We want to know at what uniaxial strain along z the pressure of GaP (zinc blende) comes to -2.10 GPa, give or take 0.10 GPa. To find out, we run PBE in the unnamed code. Runs can only be done at the following settings: -3, -2.5, -2, -1.5, -1, -0.5, +1, +1.5, +2, +2.5 and +3 %.

At -0.5 %, our first calculation gives 0.40 GPa. We know that stretching a crystal lowers the pressure in it. With the current value too high, that points towards +2 %, and the run there gives -1.45 GPa.

From the last two runs, a linear estimate puts the target at roughly +2.88 %. We run at +3 %, as close as we can get, and obtain -2.13 GPa. This is within the tolerance of the target, so the search stops here.